To find the pressure for which the volume per atom of Si4Ge3Sn2C3 (P3m1) equals 16.27 Å³ within 0.04 Å³, we run a series of rev-vdW-DF2 calculations in VASP 6.6.1. Runs are only possible at the following settings: 0, 1, 2 and 4 GPa.

A first calculation at 0 GPa yields 16.68 Å³. It is well established that pressure lowers the volume per atom. With the current value too high, the sensible next choice is 1 GPa, and it yields 16.45 Å³. A straight line through the last two runs reaches the target at about 1.8 GPa. The nearest available setting is 2 GPa, which gives 16.24 Å³. Since this lies within the tolerance, no further runs are needed.